### A screen of crystals that contain zirconium for a chosen maximum zone-centre phonon frequency without LO shift

This search asks which of 12 crystals that contain zirconium reaches a maximum zone-centre phonon frequency without LO shift of 196 cm⁻¹, within 10 cm⁻¹. The maximum zone-centre phonon frequency without LO shift is computed for a single candidate at each step, with SevenNet-l3i5 in SevenNet.

Here is the volume per atom of each candidate, as found in earlier calculations.

```json
[
  {"candidate": "Zr2SiGeO8", "structure": "Cmm2", "volume per atom (Å³)": 11.01},
  {"candidate": "ZrAs", "structure": "rock salt", "volume per atom (Å³)": 20.58},
  {"candidate": "ZrTiS3O", "structure": "Amm2", "volume per atom (Å³)": 19.12},
  {"candidate": "Zr2Hf3N5", "structure": "Immm", "volume per atom (Å³)": 11.89},
  {"candidate": "Zr3C", "structure": "P6_322", "volume per atom (Å³)": 19.34},
  {"candidate": "Zr3GeO8", "structure": "Immm", "volume per atom (Å³)": 12.40},
  {"candidate": "ZrHfSn2O8", "structure": "Pm", "volume per atom (Å³)": 12.18},
  {"candidate": "Zr3NbO8", "structure": "Pmm2", "volume per atom (Å³)": 11.61},
  {"candidate": "ZrTi2Cr2N5", "structure": "R3m", "volume per atom (Å³)": 9.77},
  {"candidate": "Zr2HfTaO8", "structure": "Amm2", "volume per atom (Å³)": 11.37},
  {"candidate": "ZrSnPb2O6", "structure": "I4mm", "volume per atom (Å³)": 14.69},
  {"candidate": "ZrMo2Si2", "structure": "I4/mmm", "volume per atom (Å³)": 16.69}
]
```

For crystals that contain zirconium, earlier results suggest a simple guide: a larger volume per atom usually comes with a lower maximum zone-centre phonon frequency without LO shift. The first candidate is ZrTiS3O, with a maximum zone-centre phonon frequency without LO shift of 572 cm⁻¹. With the result above the target, the next choice is ZrAs, which has a larger volume per atom of 20.58 Å³. Its result is 190 cm⁻¹. This is close enough, so the search ends with this crystal after two runs.